Finding the biaxial strain in the (0001) plane at which Sc2GaInSe6 (R3) reaches a set minimum direct gap

For Sc2GaInSe6 (R3), find the biaxial strain in the (0001) plane at which the minimum direct gap comes to 1.740 eV within 0.020 eV. Each run is a calculation with GLLB-SC in GPAW. The crystal structures were relaxed beforehand with another method, r2SCAN. The setting must be one of 0, +1, +2 and +3 %, as no other runs are possible.

To begin, 0 % is tried, giving 1.794 eV. At the outermost setting the value was already too high. The remaining settings therefore all lie on one side, and +1 % comes next, giving 1.699 eV. Neither 0 % nor +1 % gives a result within the tolerance, although the target of 1.740 eV lies between them and no setting exists in between. The nearer one is +1 %, which gives 1.699 eV. Interpolating linearly, the target would be reached at about +0.6 %.